Here 12 crystals that contain nickel are screened for a mean nearest-neighbour distance of 2.34 Å, with a tolerance of 0.01 Å, by calculating one candidate after the other with PBEsol in GPAW.

For all candidates the mean atomic mass is known in advance, as shown in the following table.

| candidate | structure | mean atomic mass (u) |
|---|---|---|
| CoNi2PtSi4 | P2_1/m | 60.47 |
| HfCoNiSi2 | C2/m | 70.46 |
| LaNi2Si | R-3m | 71.10 |
| FeCoNi2 | Heusler | 58.04 |
| Ni7Si2Ge2 | P3m1 | 55.66 |
| AlNi2W | Heusler | 82.05 |
| AlNiCuIr | P4mm | 85.36 |
| Be2AlNi3 | P-3m1 | 36.85 |
| NiSi | Pnma | 43.39 |
| NiBi | NiAs type | 133.84 |
| NiIrSi4 | R-3m | 60.54 |
| Ni2SiGe | Pmm2 | 54.53 |

Since earlier results for crystals that contain nickel show that a higher mean atomic mass mostly comes with a larger mean nearest-neighbour distance, that relation is used to decide which candidate to try.

AlNi2W was calculated first and gives a mean nearest-neighbour distance of 2.53 Å.

That is too high, so the next candidate should have a mean atomic mass that is lower: NiSi, with 43.39 u. It gives 2.27 Å.

A linear estimate from the last two results points to a mean atomic mass of roughly 53.80 u. The nearest remaining crystal is Ni2SiGe (54.53 u), and its result is 2.34 Å.

This is the one we were after, which ends the search after three runs.